Finding the right biaxial strain in the (001) plane for a target minimum direct gap in Li2CuSb (F-43m)

Using WC in Elk 10.4.9, I looked for the biaxial strain in the (001) plane at which the minimum direct gap of Li2CuSb (F-43m) equals 0.875 eV to within 0.007 eV. Before these calculations, I had relaxed the crystal structures with PBEsol. I could only run the calculations at -1, 0, +1 and +2 %, so the answer has to come from those settings.

I began with 0 %, which gives 0.977 eV. The value is above the target. With only one point I cannot yet tell the direction, so my second run is at +1 %, giving 0.929 eV. Fitting a straight line to the last two runs points to about +2.1 %. The nearest setting, +2 %, gives 0.877 eV. Since this is within the tolerance, there was no need for another run.